In this example, the pressure is sought at which the reflectance at 589 nm of SnS2 (P6_3mc) reaches 29.0 %, within 0.2 %. The question is answered by calculations with r2SCAN+D3(BJ) in VASP. For this question, the settings at which runs can be carried out are 0, 2, 4, 6 and 8 GPa, and no others.

A value of 25.5 % is found in the first run, which is made at 0 GPa. The search was started at an extreme setting, and the result came out too low. Only one direction is left open. With 4 GPa, the next run yields 28.2 %. A straight line through the last two runs reaches the target at about 5.2 GPa. The nearest setting available is 6 GPa, where 28.9 % is obtained. The target is therefore met within the tolerance, and the search ends here after three runs.

The table below summarises the runs described above, listed in the order in which they were performed.

```
pressure (GPa),reflectance at 589 nm (%)
0,25.5
4,28.2
6,28.9
```